# Finding the biaxial strain in the (001) plane that gives Ge2SiN4 (Imma) a chosen density

The aim is to find the biaxial strain in the (001) plane that brings the density of Ge2SiN4 (Imma) to 5.789 g/cm³, to within 0.008 g/cm³. Each run is a calculation with SevenNet-0+D3(BJ) in SevenNet. Calculations are available only at -3, -2, -1 and 0 %.

Starting at 0 %, the result is 5.742 g/cm³. The value found up to this point is too low. Stretching a crystal usually lowers its density, so the search moves to -2 %, where the result is 5.843 g/cm³. Drawing a straight line through the last two results puts the target near -0.9 %. The run is made at -1 %, the nearest available setting, and gives 5.792 g/cm³. The result is within the tolerance, and with that the search is complete after three runs.